This section finds the biaxial strain in the (001) plane that gives ThSn3 (Cu3Au type) a density of 9.39 g/cm³. The tolerance is 0.01 g/cm³. PET-MAD-S 1.6 calculations in UPET 0.3.1 are used. Calculations can be done at -3, -2, -1 and 0 % only.

We start at 0 %. The result is 9.36 g/cm³. The current result is too low. It is known that stretching a crystal usually lowers its density. This points to −1 %, which gives 9.40 g/cm³.

This is within the tolerance, so the search ends. An interpolation between runs puts the exact value of 9.39 g/cm³ at about −0.75 %.